The question addressed here is what share of Sc replaced by Pb gives ScSe (rock salt) a density of 8.378 g/cm³, allowing a deviation of 0.200 g/cm³. It is answered by calculations with PBEsol in Quantum ESPRESSO. The setting may take the values 0, 25, 50, 75 and 100 % and no others.

At 75 %, the initial calculation yields 7.700 g/cm³. Being below the target, the first value does not by itself indicate how to proceed, so 100 % is tried next and gives 8.382 g/cm³. This result is close enough to the target, within the stated tolerance, and the search ends at this point. Between the runs, interpolation gives about 99.9 % as the setting for precisely 8.378 g/cm³.